Question: at which biaxial strain in the (001) plane does the mean nearest-neighbour distance of GaAuSeS (Cm) reach 2.4014 Å, within 0.0009 Å? Calculations with PBE+D3(BJ) in VASP answer it. Only the settings -1, -0.5, 0, +0.5 and +1 % are available for runs.

The first run, at +1 %, gives 2.4207 Å. +0.5 % is chosen next, because the value is too high and stretching a crystal usually moves its atoms apart. It gives 2.4171 Å. The last step went the right way but not far enough. The next run, at 0 %, gives 2.4118 Å. A linear estimate from the last two runs gives about -0.98 %. The next run uses the nearest setting, -1 %, and gives 2.4019 Å. This lies within the tolerance of the target, so no further run is needed. Total: four runs.